One of 8 crystals of two elements is wanted with a band gap of 2.6 eV, within 0.1 eV. Candidates are calculated one at a time with r2SCAN+D3(BJ), using the unnamed plane-wave code. The geometry of each crystal came from an earlier relaxation with PBE+D3(BJ), a method other than the one used for the values here. The mean atomic mass of all candidates is already available and is shown below.

| candidate | structure | mean atomic mass (u) |
|---|---|---|
| TiCl4 | C2/c | 37.9 |
| Sb8Te9 | R-3m | 124.9 |
| HfCl4 | C2/c | 64.1 |
| WSe2 | P6_3/mmc | 113.9 |
| BiF5 | I4/m | 50.7 |
| SnS2 | P6_3mc | 60.9 |
| WTe2 | Pmn2_1 | 146.3 |
| As8Te9 | R-3m | 102.8 |

The choice is guided by a trend seen in earlier results for crystals of two elements: those with a higher mean atomic mass mostly have a smaller band gap. To start with, WTe2 is calculated and gives 0.0 eV. Being too low, the result points towards a lower mean atomic mass, so SnS2 is tried next. Its mean atomic mass is 60.9 u, and it yields 1.4 eV. Since the value is below the target, the search moves to a crystal with a lower mean atomic mass, namely TiCl4 (37.9 u), which gives 2.6 eV. This time the result is 2.6 eV, so TiCl4 meets the target after three runs.